The aim is to find, among 14 crystals of space group I4/mmm, one with a density of 1.86 g/cm³, within 0.20 g/cm³. Candidates are calculated one after another with PBE in VASP 6.6.1. The mean atomic mass is already known for every candidate:

```
candidate,mean atomic mass (u)
Sc4BP3,35.44
Te,127.60
Sc3Hf,78.34
Mg5Te,41.52
Na2C,19.33
Co2HgSe2,95.28
Zr2BiP2,90.68
Rb3Mg,70.18
Zn2BeO3,31.29
HfSi2O6,36.74
CsZn3,82.26
ReP2,82.72
Ga2C,50.49
CsSi4Sb2,69.82
```

The search relies on a trend seen in earlier results for crystals of space group I4/mmm. Those with a higher mean atomic mass mostly have a higher density.

Sc4BP3 is calculated first. The result is 3.29 g/cm³.

Too high. The search moves to a lower mean atomic mass and takes Na2C (19.33 u). Its result is 1.73 g/cm³.

That matches the target of 1.86 g/cm³, so this is the crystal sought. The search stops here.